Finding a crystal of the required longitudinal speed of sound among crystals of space group P-3m1

We are looking for a crystal with a longitudinal speed of sound of 3.3 km/s, give or take 0.1 km/s, among 13 crystals of space group P-3m1. Each candidate is calculated in turn with PET-OMAD-S, using UPET.

Known values of mean atomic mass for all candidates:

```
candidate  mean atomic mass (u)
NbAl2Ru3                  75.01
La2SeO2                   77.76
La3C2I                    94.61
SrSi2Sn2                  76.24
Ga3NiRu2                  78.33
Si3C                      24.07
Bi2SO2                    96.40
Hf2TaC2N                  95.99
In6Sb5P                  110.72
Al3Co2Ir                  65.17
BaSrO2                    64.24
Al2InPt                   90.97
SiGe                      50.36
```

For crystals of space group P-3m1, earlier data show a lower longitudinal speed of sound mostly accompanying a higher mean atomic mass. That trend informs which candidate comes next.

1. The calculation for Bi2SO2, the first candidate, gives 4.2 km/s.
2. Since that is too high, In6Sb5P is run next for its higher mean atomic mass (110.72 u). It gives 3.3 km/s.

This is the crystal we were looking for, so the search stops here.